Finding a crystal with a target minimum direct gap among crystals of three elements

Suppose we need a crystal with a minimum direct gap of 2.8 eV, within 0.1 eV, and we have 12 crystals of three elements to choose from. The minimum direct gap is calculated with LDA in Quantum ESPRESSO 7.5, one candidate at a time. It is important to know that the atomic positions and cell shapes came from an earlier relaxation with r2SCAN+D3(BJ). For each candidate the mean atomic mass is known in advance, as the following table shows.

| candidate | structure | mean atomic mass (u) |
|---|---|---|
| NbCl3O | P-42_1m | 43 |
| MoTeSe | P-3m1 | 101 |
| Mo2Se3S | P3m1 | 77 |
| Mo4Se7S | Cm | 81 |
| La2GeBr2 | R-3m | 102 |
| ZnIn2S4 | R3m | 60 |
| ZrMo2O8 | C2/m | 37 |
| MgSn5O6 | Pm | 59 |
| Hf2TiS6 | C2/m | 66 |
| NbCl3O | P4_2/mnm | 43 |
| InB5N6 | P-62m | 21 |
| Mo4Se3S5 | Cm | 65 |

A helpful pattern comes from earlier results for crystals of three elements: when the mean atomic mass is higher, the minimum direct gap is mostly smaller. We use this to decide where to look.

1. For MgSn5O6, the first candidate, the result is 1.2 eV.
2. To bring the value up toward the target, we pick a crystal with a lower mean atomic mass, namely InB5N6 with 21 u. It yields 3.2 eV.
3. A linear estimate from the last two results gives a mean atomic mass of about 29 u. The closest remaining candidate is ZrMo2O8, at 37 u. The result is 3.0 eV.
4. To bring the value down toward the target, we pick a crystal with a higher mean atomic mass, namely NbCl3O (P-42_1m) with 43 u. It yields 2.8 eV.

That is close enough to 2.8 eV, which makes this crystal the one we wanted. We needed four runs to find it.